## Target volume per atom in crystals of three elements

Using LDA in CP2K, the volume per atom is calculated for candidates from 13 crystals of three elements in turn until one lies within 0.600 Å³ of 23.359 Å³.

For each candidate, the mean atomic mass is available in advance:

| candidate | mean atomic mass (u) |
|---|---|
| MnCoSi (P6_3/mmc) | 47.3 |
| CdGeTe2 (I4/mcm) | 110.1 |
| AlIn3N4 (Cm) | 53.4 |
| KBiO3 (cubic perovskite) | 59.2 |
| GaCuSe2 (P-4m2) | 72.8 |
| Zn4Se3S (Pm-3m) | 66.3 |
| Si2Ge11Sn3 (Pm) | 75.7 |
| Mg3Zn2O5 (I4/mmm) | 28.4 |
| GaIn5Bi6 (P-4m2) | 158.1 |
| Cd2SeS (Pmc2_1) | 84.0 |
| Cu2AgSn (Pmm2) | 88.4 |
| Al7As5P2 (R3m) | 44.7 |
| Sb4N3F3 (C2/m) | 58.6 |

In earlier results for crystals of three elements, the mean atomic mass and the volume per atom mostly rise together: a higher mean atomic mass comes with a larger volume per atom. This is used to select candidates. The first calculation, for GaCuSe2, yields a volume per atom of 21.116 Å³. Below target. Next is Cd2SeS, chosen for its higher mean atomic mass (84.0 u), with the result 25.932 Å³. On a linear estimate, the target corresponds to a mean atomic mass of about 78.0 u. Among the candidates not yet tried, Si2Ge11Sn3 is closest with 75.7 u. Its result is 23.514 Å³. This crystal is the one that was looked for, and the search ends here.